At which pressure does the lattice parameter c of MgHgS2 (P-4m2) reach 5.56 Å, within 0.01 Å? Calculations with PBEsol in VASP 6.6.1 answer this. Calculations are available only at 0, 1, 2 and 4 GPa.

At 1 GPa, the first result is 5.61 Å. So far the value was too high. The search moved to 2 GPa because pressure usually shortens the lattice parameters. This run gave 5.56 Å. This is close enough to the target. The search took two runs in all.